Among 12 crystals that contain cadmium, one with a Debye temperature of 181.5 K (tolerance 0.7 K) is sought. Each candidate is calculated separately, bond-order in LAMMPS 22 Jul 2025.

The candidates and their volumes per atom, as found in earlier calculations, are as follows.

```
candidate    structure  volume per atom (Å³)
Cd2TeSe           P3m1                30.671
Cd2TeSe            R3m                30.657
ZnCdTe2          P-4m2                30.609
Cd2TeSe          P-4m2                30.630
ZnCdTe2          I-42d                30.524
Cd4Te3Se         P-43m                32.317
Zn4CdTe5           R3m                28.580
Cd4TeSe3         P-43m                29.082
CdSe       zinc blende                27.596
Cd2TeSe         Pmn2_1                30.582
ZnCdTe2           P3m1                30.706
Cd5Te4Se           R3m                32.661
```

The choice of candidates follows a trend seen earlier for crystals that contain cadmium. Those with a larger volume per atom mostly have a lower Debye temperature.

The search starts at Cd2TeSe (P-4m2), which gives a Debye temperature of 190.8 K.

Too high. Cd5Te4Se, whose volume per atom is 32.661 Å³, is larger in volume per atom and gives 176.5 K.

A linear estimate puts the target at a volume per atom of about 31.951 Å³. Cd4Te3Se comes nearest with 32.317 Å³ and yields 181.8 K.

This crystal matches the target within the tolerance, which ends the search after three runs.